Which of 10 crystals of space group Cm has a mean nearest-neighbour distance of 2.678 Å, within 0.020 Å? We calculate the mean nearest-neighbour distance for one candidate at a time with r2SCAN+D3(BJ) in VASP. Each candidate comes with a known mean atomic mass, as listed below.

\begin{tabular}{lr}
\hline
candidate & mean atomic mass (u) \\
\hline
Sn3Se4S2 & 82 \\
Sb4TeSe5 & 101 \\
BiSb3S8 & 69 \\
Bi3SbTe4S2 & 132 \\
MoSeS & 69 \\
Pt4TeSe7 & 122 \\
Al3B3SbN5 & 25 \\
GaAlSb2 & 85 \\
W2TeSe2S & 114 \\
W4Se5O3 & 98 \\
\hline
\end{tabular}

Previous results for crystals of space group Cm point to a simple trend, in which those with a higher mean atomic mass mostly also have a larger mean nearest-neighbour distance. The choice of candidates follows this trend. We start with W2TeSe2S, which gives 2.501 Å. The value is too low. Bi3SbTe4S2 has a higher mean atomic mass, namely 132 u, so it comes next, giving 2.935 Å. A straight line through the last two results puts the target at a mean atomic mass of about 121 u. Of the candidates left, Pt4TeSe7 comes nearest (122 u), and it gives 2.528 Å. No untried candidate has a mean atomic mass between 122 u and 132 u, which is where the results so far and the search rule place the wanted crystal. The search therefore closes here, after three runs, with Pt4TeSe7's 2.528 Å as the closest result.